Target: an elastic constant C11 of 65 GPa, within 3 GPa. Candidates: 9 crystals of three elements. Method: r2SCAN+D3(BJ) in VASP, one calculation at a time. From earlier calculations, the formation energy is known for every candidate. It is listed below.

```
candidate,formation energy (eV/atom)
In2TeSe (R3m),-0.54
ZrSeS (P-3m1),-1.52
TaPtSe4 (P-3m1),-0.65
Al2TeSe (P3m1),-0.58
Ga2TeSe (P6_3mc),-0.52
GaInTe2 (P-6m2),-0.42
Al2TeSe (R3m),-0.58
Al2TeSe (P6_3mc),-0.59
Ga2TeSe (R3m),-0.52
```

Among crystals of three elements, earlier results link the two properties. When the formation energy is higher, the elastic constant C11 is mostly lower. The choice follows this.

Al2TeSe (R3m) is calculated first. It gives 88 GPa. The last result is too high. So a crystal with a higher formation energy is next: GaInTe2, with -0.42 eV/atom. It gives 66 GPa. The result is within the tolerance. The search ends with this crystal.